Target: a mean nearest-neighbour distance of 2.7441 Å ± 0.0010 Å for InAu2PdSn4 (P2/m). The setting varied is biaxial strain in the (001) plane, and each run is a PBEsol calculation in VASP 6.6.1. The available settings are limited to -0.75, 0, +0.75 and +1.5 %.

Starting at +1.5 %, the value obtained is 2.7524 Å. It is known that stretching a crystal usually moves its atoms apart. As the value at this point was too high, 0 % was chosen next and returned 2.7371 Å. The last two runs, joined by a straight line, point to about +0.69 %. Taking the nearest available setting, +0.75 %, gives 2.7446 Å. That lies close enough to 2.7441 Å, and the search stops after three runs.